For Al2GaAs3 (P3m1), we searched for the biaxial strain in the (0001) plane that brings the band gap to 1.395 eV, allowing a deviation of 0.020 eV, using r2SCAN as implemented in the unnamed plane-wave code. Runs are available at 0, +0.5, +1 and +1.5 % and at no other settings.

Our first calculation was done at 0 %. It yields 1.602 eV. Because the first run was already at a limit of the range and came out too high, the remaining choices all fall on one side. +1 % was next in line and produced 1.396 eV. This is within the tolerance of the target value, so the search ends here after two runs.